## Matching a band gap specification within crystals that contain yttrium

Question: which of 11 crystals that contain yttrium has a band gap of 3.68 eV, within 0.20 eV? The band gap is calculated for one candidate at a time with PBEsol in VASP. From earlier calculations, the mean nearest-neighbour distance of each candidate is:

```
candidate   structure  mean nearest-neighbour distance (Å)
YPO4           P6_222                                1.667
KYPb2O6         I-42m                                2.244
LaYO3            Pnma                                2.261
Y5ScTa2O14       C2/m                                2.078
YTaGe2O8          I-4                                1.842
LaYSi2O7         C2/m                                1.758
YGa3B3            R3m                                1.957
Y5AlAs6         P-6m2                                2.758
Y2TaNbO8           C2                                1.959
YTaO4           P-4m2                                2.097
Y2V2AlSb         Amm2                                2.766
```

Guided by earlier results for crystals that contain yttrium, where a larger mean nearest-neighbour distance mostly came with a smaller band gap, the search picks candidates accordingly.

A first calculation for YPO4 returns 5.54 eV. With the result too high, the search moves to Y2TaNbO8, whose mean nearest-neighbour distance is 1.959 Å, a larger value. It yields 3.63 eV. Target of 3.68 eV met. This crystal is the one the search was after.